For MoSiGe (I4mm), we want to find the strain along [001] under uniaxial stress at which the uniaxial stress comes to −3.138 GPa, within 0.600 GPa. We answer this with calculations using PBEsol in VASP 6.6.1. It helps to know from the start that runs are possible only at -1.5, -0.75, +0.75 and +1.5 % and at no setting in between.

To start, we run the calculation at +1.5 %. It gives 5.481 GPa. The value so far is too high. We know that more stretching needs more tensile stress, so the next setting should lie on the side this points to. We try −0.75 %, which gives −3.077 GPa. Because this is within the tolerance, the search is finished after two runs.